**Search over strain along [110] under uniaxial stress for a chosen density of Pt2Si (I4/mmm)**

Which strain along [110] under uniaxial stress brings the density of Pt2Si (I4/mmm) to 14.889 g/cm³, give or take 0.010 g/cm³? The answer comes from r2SCAN calculations in VASP. No values are stored for settings other than -2, -1, 0, +1 and +2 %.

The search opens with a run at 0 %, which gives 14.955 g/cm³.

The value so far is too high. Since stretching a crystal usually lowers its density, the next run uses +1 %, which gives 14.892 g/cm³. Since this lies within the tolerance of the target, no further runs are needed.